The aim of this search is to find the biaxial strain in the (0001) plane at which the volume per atom of AlB2PN2 (P3m1) reaches 9.720 Å³, within 0.020 Å³. Each run is an r2SCAN calculation in GPAW 26.7.0. Calculations are possible at -1.5, -0.75, 0, +0.75 and +1.5 %. Settings in between these values are not covered.

At 0 %, the first calculation gives 9.585 Å³. A result that is too low can be corrected with a known relation, namely that stretching a crystal usually gives it more volume. Following it, the search continues at +0.75 %, which gives 9.709 Å³. This value matches 9.720 Å³ within the tolerance, which ends the search.